## Finding the biaxial strain in the (0001) plane that gives YGe2SbTe5 (P3m1) the wanted band gap

We're searching for the biaxial strain in the (0001) plane that gives YGe2SbTe5 (P3m1) a band gap of 0.488 eV, plus or minus 0.004 eV, by running rev-vdW-DF2 in Quantum ESPRESSO 7.5 at several settings. We can only run the calculation at a fixed set of settings, namely -1.5, -0.75, 0, +0.75 and +1.5 %.

So first we try -1.5 %. That gives 0.511 eV. So the opening run was at the edge of the range, and it gave too high a value. There is no room to go further out, which means every remaining candidate is on one side. We take 0 % next and get 0.489 eV. Since this is within the tolerance of the target value, there is no need for another run.